## Which of the crystals of space group P4/nmm has the wanted density

Here the question is which of 13 crystals of space group P4/nmm gives a density of 8.0 g/cm³. A deviation of 0.3 g/cm³ is allowed. The density is calculated candidate by candidate, using PET-OMat-S in UPET. The table below shows the known mean atomic mass of each candidate.

| candidate | mean atomic mass (u) |
|---|---|
| SmCoSbF | 87.51 |
| LiBeAs | 30.29 |
| YPt2Si2 | 107.05 |
| LiBeBi | 74.98 |
| LiNiP | 32.20 |
| Ag2IBr | 105.64 |
| NiPd | 82.56 |
| Cd2SeS | 83.96 |
| HfSiS | 79.55 |
| LiBeSb | 45.90 |
| SrTiBePb2 | 111.78 |
| YCuAs2 | 75.57 |
| CsLiBr2 | 74.91 |

Earlier results cover crystals of space group P4/nmm. In them, the density is mostly higher where the mean atomic mass is higher. This helps decide which candidate to try. First comes YPt2Si2. Its result is 10.2 g/cm³. Too high. The next candidate needs a lower mean atomic mass. That is NiPd, at 82.56 u. Its result is 10.5 g/cm³. This step went the wrong way. NiPd was chosen for its mean atomic mass, but the result moved away. The mean atomic mass alone does not decide. The search continues. With the value above the target, LiBeSb is chosen for its lower mean atomic mass of 45.90 u. Its result is 4.2 g/cm³. A linear estimate points to a mean atomic mass of roughly 68.01 u. Of the remaining crystals, CsLiBr2 is closest, with 74.91 u. The calculation gives 3.6 g/cm³. CsLiBr2 shows the limits of the guide. Its result is further from the target. The mean atomic mass does not explain everything. The search goes on. Since the value is below the target, a crystal with a higher mean atomic mass comes next. HfSiS, whose mean atomic mass is 79.55 u, yields 7.9 g/cm³. That is close enough to 8.0 g/cm³. So this crystal is the answer. It took five runs.